For Li2TaNbO6 (R-3), the question is which pressure brings the volume per atom to 10.4 Å³ within 0.1 Å³. Calculations with PBE in Quantum ESPRESSO were used to find out. In practice, runs were possible at the following settings and no others: 0, 2, 4 and 8 GPa.

I started at 2 GPa, which gives 10.7 Å³.

It is known that pressure lowers the volume per atom. As the result up to this point was too high, this pointed towards 8 GPa, which gave 10.3 Å³.

Since this is within the tolerance, the search stopped at this point, having taken two runs.